We look for the strain along [010] under uniaxial stress that brings the transverse strain of Ga2O3 (C2/m) to -0.7 % within 0.1 %, calculating with GFN1-xTB in tblite 0.8.0. We can perform runs at -3, -1.5, +1.5 and +3 %, but at no other settings.

Starting at -3 %, the result is 0.9 %.

Because a crystal that is stretched in one direction usually shrinks across it, a result that is too high tells us which side to search next. The protocol takes -1.5 % and obtains 0.4 %.

Assuming a straight-line dependence through the last two runs, the target would be met at about +1.8 %. At +1.5 %, the nearest available setting, the result is -0.4 %.

From the last two results a linear estimate of +2.6 % follows. The nearest available setting to this is +3 %, which gives -0.7 %.

The deviation from the target is now within the tolerance. The search therefore ends after four runs.